Using the unnamed code with HSE06, the workflow calculates the maximum gap near the Fermi level of 9 bismuth-doped crystals one by one until it finds a value of 1.898 eV, within 0.100 eV. For each candidate, the change in volume per atom is known from previous calculations. The values are as follows.

| candidate | crystal structure | defect | change in volume (%) |
|---|---|---|---|
| ScVO4 | I4_1/a | Bi-doped, cell of 24 atoms | 4.028 |
| BeAg2SnSe4 | I-4 | Bi-doped, cell of 32 atoms | 1.817 |
| Ba2SnO4 | I4/mmm | Bi-doped, cell of 35 atoms | 2.489 |
| Ga2TeS2 | I4_1md | Bi-doped, cell of 40 atoms | 0.135 |
| In2S3 | R-3c | Bi-doped, cell of 40 atoms | 1.485 |
| La2MgGeO6 | R-3 | Bi-doped, cell of 70 atoms | 3.016 |
| HfO2 | P4_2/nmc | Bi-doped, cell of 48 atoms | 1.488 |
| HgZnTe2 | I-42d | Bi-doped, cell of 32 atoms | 0.370 |
| Ga4SnSb2Te | I-42m | Bi-doped, cell of 32 atoms | 0.165 |

Since, among bismuth-doped crystals, the maximum gap near the Fermi level has mostly been larger where the change in volume per atom is larger, the workflow takes this into account when choosing the next candidate.

Beginning with Bi-doped Ga4SnSb2Te, the workflow obtains a maximum gap near the Fermi level of 0.350 eV. The result falls short of the target, so the search moves to Bi-doped BeAg2SnSe4, whose change in volume per atom of 1.817 % is larger. It gives 0.624 eV. With the last result too low, Bi-doped La2MgGeO6 is chosen next for its larger change in volume per atom of 3.016 %. Its calculation gives 2.616 eV. Following a straight line through the previous two results, the target should lie at a change in volume per atom near 2.584 %. Of the crystals not yet calculated, Bi-doped Ba2SnO4 (2.489 %) is closest, giving 1.850 eV. This crystal satisfies the target within the tolerance, which ends the search after four runs.